For Ti2W5 (Fmmm), we looked for the biaxial strain in the (001) plane at which the density was 15.356 g/cm³, give or take 0.020 g/cm³. We ran PBEsol in VASP at one setting after another. We restricted ourselves to -2.25, -1.5, -0.75 and 0 %, because no calculations could be carried out at any other setting.

As a starting point we chose -2.25 %. The result was 15.746 g/cm³. At this point the value was too high. We knew that stretching a crystal usually lowers its density, so we chose -0.75 % as the next setting, on the side that this pointed to. It gave 15.482 g/cm³.

The last two runs defined a straight line, which met the target at about -0.03 %. We chose 0 % as the nearest setting, and it gave 15.356 g/cm³. Since this was close enough to the target of 15.356 g/cm³, no further runs were needed.

To review the procedure, the table below shows every run in the order in which it was performed.

| strain (%) | density (g/cm³) |
|---|---|
| -2.25 | 15.746 |
| -0.75 | 15.482 |
| 0 | 15.356 |